Among 12 crystals that contain silicon, I look for one whose effective hole mass is 3.697 mₑ within 0.100 mₑ. Each candidate gets its own AM05 calculation in SIESTA 5.4.2. For the structures, I used the result of a relaxation with r2SCAN done before these runs.

I list below the known band gap of the candidates, as obtained in earlier calculations.

```
candidate	structure	band gap (eV)
Ti4PdPt3SiSn3	R3m	0.7
ZnSiCl6	P3	1.8
SnSiO4	P2_1	2.4
Ti2Pt2SiGe	R3m	0.9
Ti4PdPt3Si3Sn	R3m	0.8
HfSi2GeO8	P3m1	4.6
TiSi2GeO8	P3m1	4.4
Si4Ge5Sn	I-4	0.6
ZrSi2GeO8	P3m1	4.6
HfTi2SiC4	P3m1	0.7
Ti4PdPt3Si4	P-43m	0.9
Si2GePbO8	P3m1	0.7
```

In earlier results for crystals that contain silicon, the effective hole mass was mostly larger when the band gap was larger. This guides the search. I start with Si2GePbO8, which gives 2.137 mₑ. Below the target. A crystal with a larger band gap comes next, SnSiO4 with 2.4 eV, giving 4.526 mₑ. Drawing a straight line through the last two points, I expect the target near a band gap of 1.8 eV. I take ZnSiCl6, at 1.8 eV the nearest one left, and get 3.685 mₑ. This crystal meets the target, and I end the search.